The target is a volume per atom of 19.62 Å³ for WMoSe4 (Pmma), with a tolerance of 0.03 Å³. The setting varied is biaxial strain in the (001) plane. Each run is a PBE+D3(BJ) calculation in the unnamed code. Only -0.5, 0, +0.5 and +1 % can be used as settings.

First run: 19.80 Å³ at 0 %. The last result was too high. The choice of the next setting follows from the fact that stretching a crystal usually gives it more volume. That setting is -0.5 %. It yields 19.63 Å³. The result meets the target within the tolerance. No further runs are needed.